At which pressure does the volume per atom of Na3YBr6 (Fm-3m) reach 29.3 Å³, within 0.3 Å³? We answer this with calculations using PBEsol in GPAW. Runs are available at 0, 2, 4 and 6 GPa and at no other settings.

A first calculation at 0 GPa yields 33.7 Å³. The result is too high, and pressure lowers the volume per atom. Following that, we choose 2 GPa for the next run and obtain 31.0 Å³. A linear estimate from the last two runs points to about 3.3 GPa. The nearest setting available is 4 GPa, and there the result is 29.2 Å³. That is within the tolerance, and no further runs are needed.